Among 11 crystals of space group I4mm that contain silicon, we look for one with a bulk modulus of 157.4 GPa, within 4.0 GPa, calculating the bulk modulus with PET-OMat-S in UPET for one candidate at a time. Each candidate's formation energy is already available from earlier calculations, and we list these values here.

| candidate | formation energy (eV/atom) |
|---|---|
| NbNiWSi6 | -0.277 |
| Hf4Si4P2ICl | -0.700 |
| VW2Si3Ge3 | -0.147 |
| VSiGe | -0.220 |
| CoPtRuSi6 | -0.407 |
| TaW2Si3Ge3 | -0.156 |
| CaGaNi2Si | -0.535 |
| NbW2Si3Ge3 | -0.178 |
| Ni4Pd3SiGe4 | -0.302 |
| YbNi2SiGe | -0.745 |
| SrGaNi2Si | -0.479 |

Earlier results for crystals of space group I4mm that contain silicon show that those with a higher formation energy mostly have a higher bulk modulus, and we use this to guide the choice among them. The first candidate is VW2Si3Ge3, with a bulk modulus of 175.4 GPa. The value lies above the target, so we move to NbNiWSi6, whose lower formation energy of -0.277 eV/atom should help. It gives 176.0 GPa. Contrary to the rule of thumb, NbNiWSi6 takes us further from the target. The formation energy evidently does not decide everything, and the search goes on. Being above the target, this calls for a candidate with a lower formation energy. CoPtRuSi6, at -0.407 eV/atom, gives 156.1 GPa. This is close enough to 157.4 GPa to satisfy the tolerance, and we take this crystal as the result.